We search 12 crystals that contain aluminium for a band gap of 0.56 eV, within 0.09 eV, with one LDA calculation in SIESTA 5.4.2 per candidate.

The table lists the mean nearest-neighbour distance of each candidate from previous calculations.

| candidate | structure | mean nearest-neighbour distance (Å) |
|---|---|---|
| AlInSbP | P3m1 | 2.513 |
| Al4Se3S3 | P2/m | 2.396 |
| AlGa4AsP4 | R3m | 2.355 |
| AlGaS3 | R-3 | 2.362 |
| AlInP2 | Pmc2_1 | 2.400 |
| AlGa2InO6 | R3 | 1.925 |
| Nb2AlC | P6_3/mmc | 2.330 |
| Li5AlTeN2 | P4/mmm | 2.071 |
| Al4Ni2Mo3 | C222 | 2.516 |
| MgZnAl4S8 | F-43m | 2.368 |
| Al2Pt | I4/mcm | 2.613 |
| AlAuTeS | R3m | 2.372 |

Since earlier results for crystals that contain aluminium show that a larger mean nearest-neighbour distance mostly goes with a smaller band gap, the choice follows this trend.

We start with AlGaS3, whose band gap comes out as 1.57 eV. This is too high, so a crystal with a larger mean nearest-neighbour distance follows: Al4Ni2Mo3 (2.516 Å), which gives 0.00 eV. From the last two results, a straight line suggests a mean nearest-neighbour distance of about 2.461 Å. AlInSbP, with 2.513 Å, is nearest among the rest and gives 0.00 eV. This is too low, so a crystal with a smaller mean nearest-neighbour distance follows: Al4Se3S3 (2.396 Å), which gives 0.50 eV. This is the crystal sought, and the search ends.